### Finding the strain along [100] under uniaxial stress at which Ga3B3AsN5 (Cm) reaches a target minimum direct gap

Find the strain along [100] under uniaxial stress at which Ga3B3AsN5 (Cm) has a minimum direct gap of 0.468 eV, within 0.007 eV. The runs use PBEsol in Quantum ESPRESSO. Only the settings 0, +0.8, +1.6 and +2.4 % can be used for runs.

We begin at 0 % and obtain 0.564 eV. An end setting was used first and its value is too high. Only one side is left to search, and +0.8 % comes next, with 0.514 eV. The last two runs, joined by a straight line, meet the target at about +1.54 %. At +1.6 %, the nearest setting, the result is 0.467 eV. The result meets the target 0.468 eV within the tolerance, so no further run is needed.